The question here is at which pressure the band gap of LiLaHfTiO6 (F-43m) comes to 2.53 eV, to within 0.01 eV. Calculations with PBE in VASP are used to find it. The settings open to us are limited to 0, 2.5, 5 and 10 GPa, so only these can be considered.

We start with 0 GPa and obtain 2.41 eV. Since the first run sat at an extreme setting and gave too low a value, only one direction is left to search. The next run used 5 GPa. It gave 2.48 eV. If we draw a straight line through the last two results, it meets the target near 8.6 GPa. We therefore run at 10 GPa, the closest available setting, and obtain 2.53 eV. With this, the target of 2.53 eV is met within the tolerance, and we stop.